Goal: find among 9 crystals of two elements one with a volume per atom of 19.1 Å³ within 0.4 Å³. Candidates are calculated one after another using PBE+D4 in GPAW. The table lists the mean atomic mass of all candidates, known beforehand.

```
candidate,mean atomic mass (u)
TaS2 (P6_3/mmc),82
PtSe2 (CdI2 type),118
SiO2 (P6_222),20
HfO2 (P4_2/nmc),70
MgB2 (P6/mmm),15
SrO (rock salt),52
GeSe (Pnma),76
HfS2 (CdI2 type),81
BP (zinc blende),21
```

The search relies on earlier results for crystals of two elements. In these, the volume per atom is mostly larger where the mean atomic mass is higher.

HfO2 is calculated first. It gives 11.2 Å³. That is too low. Next comes a crystal with a higher mean atomic mass: PtSe2, at 118 u. It gives 19.8 Å³. Too high. So the next pick has a lower mean atomic mass. TaS2, with 82 u, gives 18.9 Å³. This is the crystal the search was for. The search ends.